# Finding the pressure that gives Ba2LaRuO6 (R-3) a chosen volume per atom

For Ba2LaRuO6 (R-3), which pressure gives a volume per atom of 15.65 Å³, within 0.04 Å³? We answer this with calculations in UPET, using PET-OMat-S+D3(BJ). A run may be requested at 0, 1.5, 3 and 4.5 GPa, but not at any other setting.

The search starts at 0 GPa. The result there is 15.76 Å³. As things stand the result is too high. We know that pressure lowers the volume per atom, and this points towards 3 GPa. That setting gives 15.40 Å³.

A straight line through the last two runs reaches the target at about 0.9 GPa. The nearest available setting is 1.5 GPa, which gives 15.57 Å³. The search ends without a setting that fits. Between 0 GPa and 1.5 GPa, which sit next to each other among the available settings, the results bracket 15.65 Å³ but both miss the tolerance. The nearer one is 1.5 GPa, giving 15.57 Å³, and a straight-line estimate places the target at about 0.9 GPa.